A wanted linear thermal expansion coefficient at 300 K among crystals of two elements

Which of 9 crystals of two elements has a linear thermal expansion coefficient at 300 K of 25.5 ×10⁻⁶/K, within 0.8 ×10⁻⁶/K? This is found by calculations with PET-OMAD-S in UPET, one candidate at a time.

Values of bulk modulus from earlier calculations are available for all candidates. They are shown here.

```json
[
  {"candidate": "SrGa4 (Fmmm)", "bulk modulus (GPa)": 51.80},
  {"candidate": "RbO (Immm)", "bulk modulus (GPa)": 27.76},
  {"candidate": "TiMo (CsCl type)", "bulk modulus (GPa)": 160.94},
  {"candidate": "BaO (rock salt)", "bulk modulus (GPa)": 72.64},
  {"candidate": "AgRu3 (P4/mmm)", "bulk modulus (GPa)": 236.85},
  {"candidate": "SiO2 (Pa-3)", "bulk modulus (GPa)": 330.45},
  {"candidate": "SiPb2 (fluorite)", "bulk modulus (GPa)": 43.36},
  {"candidate": "WMo3 (Fm-3m)", "bulk modulus (GPa)": 268.82},
  {"candidate": "Zr3Hg (Pm-3n)", "bulk modulus (GPa)": 109.16}
]
```

The choice is guided by earlier results for crystals of two elements. In these, a higher bulk modulus mostly went with a smaller linear thermal expansion coefficient at 300 K.

The first candidate is RbO. Its linear thermal expansion coefficient at 300 K comes out as 27.8 ×10⁻⁶/K. Too high a value is found. Next comes SrGa4, whose bulk modulus is higher, at 51.80 GPa. The result is 25.1 ×10⁻⁶/K. With this crystal, the search is complete after two runs.